Matching a target shear modulus across crystals of space group P6_3/mmc that contain silicon

The goal is a shear modulus of 84.93 GPa, within 3.00 GPa, among 8 crystals of space group P6_3/mmc that contain silicon. We calculate candidates one by one with PBEsol in VASP 6.6.1. Previous calculations supply the formation energy for all candidates. We list them here.

```
candidate,formation energy (eV/atom)
HfTiSi,-0.630
SiSb,0.301
LiLaSi,-0.525
TiBeSi,-0.589
Nb2SiAs,-0.512
HfBeSi,-0.701
MgHfSi,-0.203
Nb2SiS,-0.620
```

Earlier results for crystals of space group P6_3/mmc that contain silicon suggest a rule of thumb. If the formation energy is higher, the shear modulus is mostly lower, and this steers the search. The first candidate is MgHfSi, and its shear modulus comes out as 56.28 GPa. This is too low, so we move to a crystal with a lower formation energy: Nb2SiAs, with -0.512 eV/atom. It gives 84.68 GPa. This is the crystal we look for, and no further candidates are needed.